Among 12 crystals that contain tungsten, one is sought whose density of states near the Fermi level lies within 0.020 states/eV per atom of 0.688 states/eV per atom. The density of states near the Fermi level is obtained candidate by candidate from PBE calculations in FLEUR MaX-R8.1. All structures used here had first been relaxed with LDA.

Each candidate's mean atomic mass, known beforehand, is given in the table below.

| candidate | mean atomic mass (u) |
|---|---|
| TaCuWMo3 (R3m) | 119 |
| CrWB2 (Amm2) | 64 |
| ReW3 (R-3m) | 184 |
| TiTaW2 (Cmm2) | 149 |
| ZrWSi2 (Pmmm) | 83 |
| Nb2W3Mo2 (C2/m) | 133 |
| WO2F (P4/mmm) | 59 |
| WMoSi4 (Cmmm) | 65 |
| TaW5 (P2/m) | 183 |
| ZrWSiN (R3m) | 79 |
| TaNbW2CN3 (P4mm) | 87 |
| RuWSi4 (C2/m) | 66 |

Among crystals that contain tungsten, a higher mean atomic mass has mostly gone with a higher density of states near the Fermi level in earlier results, and the choice is guided by this. The search begins with WO2F, which gives 0.309 states/eV per atom. With the result below the target, Nb2W3Mo2 follows, having a mean atomic mass of 133 u, which is higher. Its result is 0.458 states/eV per atom. The value lies below the target, so TaW5, whose mean atomic mass of 183 u is higher, is calculated next, giving 0.364 states/eV per atom. TaW5 does not follow the expected tendency: its result moves away from the target, so factors other than the mean atomic mass play a part. With the result below the target, ReW3 follows, having a mean atomic mass of 184 u, which is higher. Its result is 0.690 states/eV per atom. This crystal meets the target within the tolerance and is the one sought, found after four runs.